For Sr2NF (Fd-3m), we look for the thickness of a film with (001) faces that gives an electron affinity of 2.460 eV, accepting a deviation of 0.006 eV. The runs are done with VASP 6.6.1 at the vdW-DF2 level. The crystal structures had been relaxed with HSE06 before these calculations. In this protocol, the allowed settings are fixed to 5.3, 7.9, 10.6 and 13.2 Å. Intermediate settings cannot be run.

We begin with 7.9 Å, which yields 2.512 eV. The result lies above the target. Since one run gives no direction, we probe at 13.2 Å and get 2.430 eV. Since the results at 7.9 Å and 13.2 Å bracket the target, the next run is at 10.6 Å, in between. Result: 2.456 eV. Since this value is within the tolerance, we stop here, after three runs.